Strain along [010] under uniaxial stress as a means of adjusting the band gap of Ca2Si (Pnma)

The question was at which strain along [010] under uniaxial stress the band gap of Ca2Si (Pnma) comes to 0.653 eV, within 0.008 eV. We answered it with r2SCAN calculations in VASP. Runs can be performed at -3, -2, -1 and 0 %, and at no other setting.

A first calculation at -1 % yielded 0.595 eV. The value was too low, but one run cannot show the direction. We therefore ran a second calculation at -3 % and obtained 0.707 eV. A straight line through the last two runs reaches the target at about -2.0 %. The nearest available setting is -2 %, which gave 0.651 eV. This meets the tolerance. In total, the search required three runs.